We look for the thickness of a film with (010) faces at which Zn2SeS (Cm) has a band gap of 2.339 eV (to within 0.040 eV), using PBEsol in GPAW. Runs can be performed at 3.9, 5.8, 7.8 and 9.7 Å, but not at any intermediate setting.

A first run at 3.9 Å gives 2.942 eV.

Starting from an extreme setting, the first result came out too high. This leaves the settings on one side only, and the next run, with 7.8 Å, yields 2.357 eV. This matches the target of 2.339 eV within the tolerance, so the search ends.